Among 10 crystals that contain sulfur, we look for one with a band gap of 0.41 eV, to within 0.07 eV. Candidates are calculated one after another with SCAN in VASP 6.6.1. The structures used here come from an earlier relaxation with HSE06.

Each candidate comes with its mean atomic mass, which is already known:

```
candidate          mean atomic mass (u)
PtS (P4_2/m)                        114
Pt2SeS (P4_2)                       125
AgGaS2 (I-42d)                       60
Cu2HgGeS4 (I-42m)                    66
MgS (wurtzite)                       28
Pt8SeS7 (P1)                        117
GaCuS2 (R-3m)                        49
Zr2HfTiS2O6 (C2)                     47
Zn2InCuS4 (I-42m)                    55
AlCu2BS4 (I-4)                       37
```

The choice of candidate rests on a trend from earlier results for crystals that contain sulfur. Those with a higher mean atomic mass mostly show a smaller band gap.

1. The calculation for MgS, the first candidate, gives 4.13 eV.
2. Above the target: the next choice is Pt2SeS, with a higher mean atomic mass of 125 u, giving 0.30 eV.
3. A straight line through the last two points reaches the target at a mean atomic mass near 122 u. Closest among the rest is Pt8SeS7, with 117 u, giving 0.38 eV.

Its value matches the target of 0.41 eV within the tolerance, so this is the crystal we were looking for.